### Choice of strain along [111] under uniaxial stress for a target transverse strain of SrTiO3 (cubic perovskite)

For SrTiO3 (cubic perovskite), the strain along [111] under uniaxial stress giving a transverse strain of −0.326 % (within 0.040 %) is determined by PBE+U calculations in SIESTA. Results can be obtained for -1.6, -0.8, +0.8 and +1.6 %, but not for intermediate or other settings.

A first run at +0.8 % gives −0.175 %. The current value is too high, and a crystal that is stretched in one direction usually shrinks across it. The search therefore moves to +1.6 %, which yields −0.352 %.

This is within tolerance of the target, −0.326 %, and the search ends after two runs. Interpolation between the runs places exactly −0.326 % at about +1.482 %.